**Selecting among crystals that contain fluorine by band gap**

Among 15 crystals that contain fluorine, we seek one with a band gap of 5.80 eV, allowing a deviation of 0.30 eV. Each candidate is calculated separately with PBEsol, using Quantum ESPRESSO. The calculations start from crystal structures that had previously been relaxed with PBE. The following table lists the candidates together with their mean atomic masses, which were available beforehand.

```
candidate           structure  mean atomic mass (u)
BaCuF3       cubic perovskite                 51.57
CsTlPb2F6                  R3                 86.57
RbKMn2F6                Fm-3m                 34.84
KF                  rock salt                 29.05
TaO2F                  P4/mmm                 57.99
CaMgF4                   Cmcm                 23.40
K2CoAgF6                Fm-3m                 35.90
MgZnIn4N4F4             F-43m                 48.64
Li2HfF6                 P-31m                 34.04
RbIn2MoF6               Fm-3m                 52.50
BeF2                   P3_121                 15.67
LaOF             half-Heusler                 57.97
CdSnF4                   R-3m                 51.19
BeF2                   P6_222                 15.67
Ti2Ni2P3F3                 R3                 36.30
```

The choice of candidates followed a trend seen in earlier results for crystals that contain fluorine, where a higher mean atomic mass mostly comes with a smaller band gap.

Calculating K2CoAgF6 first yields a band gap of 0.00 eV.

That result is too low, so the next candidate is a crystal with a lower mean atomic mass: BeF2 (P6_222), whose mean atomic mass is 15.67 u. It gives 8.07 eV.

A straight line through the last two results puts the target at a mean atomic mass of about 21.36 u. Of the candidates left, CaMgF4 comes closest, with 23.40 u, and gives 5.70 eV.

With this the search ended, since this crystal meets the target of 5.80 eV, after three runs in total.